To find the pressure at which Ge5Te3Se2 (R-3m) had a mean nearest-neighbour distance of 2.9025 Å, within 0.0020 Å, a series of PET-OMat-S calculations was run in UPET. Runs could be performed only at 0, 0.5, 1, 1.5 and 2 GPa.

The first run, at 0 GPa, gave 2.9215 Å. Because pressure usually brings the atoms closer together, and the value obtained so far was too high, the appropriate next setting was 0.5 GPa. It gave 2.9111 Å. A linear estimate from the last two runs put the target at about 0.91 GPa, so the next run was made at the nearest available setting, 1 GPa. It gave 2.9016 Å. That value was close enough to 2.9025 Å, and no further runs were made. In total the search took three runs.